Screening crystals that contain oxygen by volume per atom

This exercise looks for a volume per atom of 7.67 Å³, within 0.30 Å³, among 10 crystals that contain oxygen. Candidates are run one after the other with r2SCAN+rVV10 in VASP 6.6.1. Below, the candidates are listed with their known mean atomic mass.

```
candidate          mean atomic mass (u)
TiO (NiAs type)                    31.9
FeO (rock salt)                    35.9
CaO (CsCl type)                    28.0
SrO (NiAs type)                    51.8
CuO (zinc blende)                  39.8
MgO (rock salt)                    20.2
LaTlO2 (P4/nmm)                    93.8
HfO2 (fluorite)                    70.2
CdO2 (P-6m2)                       48.1
SiO2 (rutile)                      20.0
```

For crystals that contain oxygen, earlier results link a higher mean atomic mass to a larger volume per atom in most cases. The choice of candidates follows this rule.

Starting with TiO, we get 9.57 Å³.

Since the value is above the target, the next choice is SiO2, whose mean atomic mass is lower at 20.0 u. The result is 7.75 Å³.

The result matches the target of 7.67 Å³, so this is the crystal sought. The search ends after two runs.